At what biaxial strain in the (001) plane does NaLiCl2 (P4/mmm) reach a density of 2.266 g/cm³, to within 0.008 g/cm³? I run WC calculations in Quantum ESPRESSO to answer that. I can run the calculations at -4.5, -3, -1.5 and 0 % and at no other settings.

Starting at 0 %, I get a value of 2.116 g/cm³. The value so far is too low. Since stretching a crystal usually lowers its density, I move to -1.5 %, which gives 2.166 g/cm³.

A straight line through the last two runs reaches the target at about -4.5 %. The nearest setting available is -4.5 %, and it gives 2.268 g/cm³. This meets the target 2.266 g/cm³ within the tolerance, so no further runs are needed.

I put all the runs described so far into the following table, in the order I made them.

```
strain (%)  density (g/cm³)
0                     2.116
-1.5                  2.166
-4.5                  2.268
```